For W2Mo5 (C2/m), I searched for the pressure that brings the volume per atom to 15.09 Å³ ± 0.02 Å³. All runs used PBEsol in VASP. My runs are restricted to a fixed set of settings, namely 0, 2.5, 5 and 7.5 GPa.

Starting point: 0 GPa, result 15.45 Å³. The value so far is too high. Since pressure lowers the volume per atom, I moved to 2.5 GPa, which gave 15.32 Å³. The linear estimate from the two latest runs is 6.9 GPa. Taking the nearest setting, 7.5 GPa, I obtained 15.08 Å³. The result lies within the tolerance of the target, so no further runs are needed.

The table below lists all runs described above in the order in which I made them.

| pressure (GPa) | volume per atom (Å³) |
|---|---|
| 0 | 15.45 |
| 2.5 | 15.32 |
| 7.5 | 15.08 |